Goal: pick, from 11 crystals of space group Imm2 that contain platinum, a crystal with a density of 14.48 g/cm³ within 0.40 g/cm³. The density comes from MACE-MPA-0 runs in MACE, one candidate at a time.

Below, the table shows the mean atomic mass already available for all candidates.

| candidate | mean atomic mass (u) |
|---|---|
| CoPt | 127 |
| Cu3Pt | 96 |
| La2AlPtSi2 | 93 |
| EuAlPtGe2 | 104 |
| LaSmPt2Rh2 | 148 |
| PtGe3Se2S2 | 79 |
| FePt | 125 |
| FeCoPt | 103 |
| NiPt | 127 |
| Al2CoPt | 77 |
| NiPtW | 146 |

Within crystals of space group Imm2 that contain platinum, a higher mean atomic mass mostly means a higher density, as earlier results show. This trend steers the selection.

We start with FeCoPt, which gives 13.03 g/cm³. Below target. Next comes EuAlPtGe2, with a higher mean atomic mass (104 u), and the result is 8.49 g/cm³. Contrary to the guiding rule, EuAlPtGe2 lands further from the target. The mean atomic mass does not decide the outcome alone, and we go on. To raise the value, we pick a crystal with a higher mean atomic mass, NiPtW at 146 u. It gives 17.14 g/cm³. That is too high, so the next candidate has a lower mean atomic mass: CoPt, at 127 u. It gives 15.56 g/cm³. The result exceeds the target. We move to a lower mean atomic mass and take FePt (125 u), which yields 14.75 g/cm³. This crystal satisfies the target of 14.48 g/cm³ within the tolerance, and the search closes after five runs.